# Choosing the pressure for a set lattice parameter c in Al4Sb2AsP (Pmm2)

At which pressure does the lattice parameter c of Al4Sb2AsP (Pmm2) reach 5.759 Å, within 0.009 Å? Calculations with LDA in GPAW 26.7.0 answer this. The available settings are limited to 0, 2, 4 and 8 GPa.

The search begins at 0 GPa, which gives 5.816 Å. So far the value is too high. It is known that pressure usually shortens the lattice parameters. This points to 2 GPa as the next setting. The result is 5.762 Å. This is within the tolerance. The search ends.